## Mn4AlGaB4 (C2/m): adjusting biaxial strain in the (010) plane to reach a prescribed mean nearest-neighbour distance

Calculations with PBE, performed in GPAW 26.7.0, are used to determine the biaxial strain in the (010) plane at which the mean nearest-neighbour distance of Mn4AlGaB4 (C2/m) equals 2.0185 Å to within 0.0010 Å. Within this study, a crystal can be evaluated at 0, +0.5, +1 and +1.5 % only.

Starting at 0 %, one obtains 2.0093 Å. So far the value is too low. It is known that stretching a crystal usually moves its atoms apart. The search therefore moves to +0.5 %, and the result is 2.0156 Å. The direction of the last step was correct, but its size was insufficient. At +1 %, further along, the result is 2.0220 Å. Although 2.0185 Å lies between the results for +0.5 % and +1 %, which are adjacent among the available settings, neither result falls within the tolerance. Of the two, +0.5 % comes closest, with 2.0156 Å. Interpolating linearly gives an estimate of about +0.73 %.